To pin down the strain along [0001] under uniaxial stress at which AlN (wurtzite) had a uniaxial stress of 2.359 GPa, within 0.500 GPa, a series of MEAM runs was made in LAMMPS. Only a fixed set of settings was available for the simulations: -2, -1, +1 and +2 %.

At -1 %, the starting point, the result was -2.336 GPa. With the current value too low, the search drew on a basic fact: more stretching needs more tensile stress. Following it, the next run was made at +2 % and gave 5.018 GPa. A straight line through the last two runs reached the target at about +0.9 %. The nearest available setting was +1 %, which gave 2.464 GPa. This matched 2.359 GPa closely enough, and the search was complete.